### Finding the biaxial strain in the (11-20) plane at which CdSnO3 (R32) reaches a target volume per atom

The question addressed here is which biaxial strain in the (11-20) plane brings the volume per atom of CdSnO3 (R32) to 13.220 Å³, to within 0.040 Å³, and it is answered by a series of PBE calculations with GPAW 26.7.0. Only the settings -3, -1.5, 0, +1.5 and +3 % are admissible in the runs, which means that the search proceeds over these values alone.

The search opens with a run at 0 %, which gives 13.330 Å³. As the current result is too high and stretching a crystal usually gives it more volume, the search continues on the side this indicates, with -1.5 %. That run gives 13.129 Å³. The target of 13.220 Å³ is bracketed by the results for -1.5 % and 0 %, two neighbouring settings, but both remain outside the tolerance. Of the two, -1.5 % comes closest with 13.129 Å³. Linear interpolation suggests that the target would be met at about -0.8 %.